# Looking through films with (010) faces that contain silicon for the right work function

The search ran over 12 films with (010) faces that contain silicon, looking for a work function of 3.9 eV within 0.1 eV. Candidates were calculated one after another with PBE in VASP. From earlier calculations we already had the mean nearest-neighbour distance of each candidate, listed below.

| candidate | crystal structure | film | mean nearest-neighbour distance (Å) |
|---|---|---|---|
| PdW2Si2Ge(010) | – | 8 Å, Pd at the surface | 2.62 |
| Ca2AgSi(010) | Amm2 | 7.8 Å | 2.81 |
| PdPtSi2(010) | Pmc2_1 | 18.2 Å | 2.43 |
| Pt2SiGe(010) | P2_1/m | 5.5 Å | 2.43 |
| HfVSi4(010) | Amm2 | 5.3 Å | 2.50 |
| YbZrSi2(010) | Amm2 | 8.2 Å | 2.64 |
| HfPtSi(010) | Pnma | 5.9 Å | 2.53 |
| TiSi(010) | Cmmm | 10.5 Å | 2.63 |
| NiPtSi2(010) | Pmc2_1 | 5.9 Å | 2.32 |
| CoCuSi2(010) | Pmn2_1 | 5.2 Å | 2.32 |
| SiC(010) | Cm | 5.6 Å | 1.69 |
| TiPdSi2(010) | P2_1/m | 7.1 Å | 2.44 |

Earlier results for films with (010) faces that contain silicon showed that those with a larger mean nearest-neighbour distance mostly had a smaller work function. We used that to guide the choice. The search began with TiSi(010), at 3.6 eV. The value was too low. Next came HfVSi4(010), a crystal with a smaller mean nearest-neighbour distance (2.50 Å), and it gave 4.6 eV. A straight line through the last two results put the target at a mean nearest-neighbour distance of about 2.59 Å. Of the crystals left, PdW2Si2Ge(010) came nearest, with 2.62 Å, and it gave 4.4 eV. Here is how this one ended. We were aiming for 3.9 eV, and by then the results and the search rule had narrowed the mean nearest-neighbour distance to the range from 2.62 Å to 2.63 Å. None of the candidates still untried fell inside it, so the search stopped. The closest value came from TiSi(010), with 3.6 eV.